Target: a minimum direct gap of 0.74 eV (within 0.01 eV) for B2PN (P-4m2). The strain along [001] under uniaxial stress is varied and each setting is calculated with GLLB-SC in GPAW. All crystal structures are those relaxed with r2SCAN before the present runs. Calculations are available only at -1, -0.5, 0, +0.5 and +1 %.

A first calculation at 0 % yields 0.80 eV. The value lies above the target, and a probe at -0.5 % follows to find the direction. It returns 0.77 eV. A straight line through the last two runs reaches the target at about -1.00 %. The nearest available setting, -1 %, gives 0.75 eV. This value is close enough to 0.74 eV, so no further runs are needed. Total: three runs.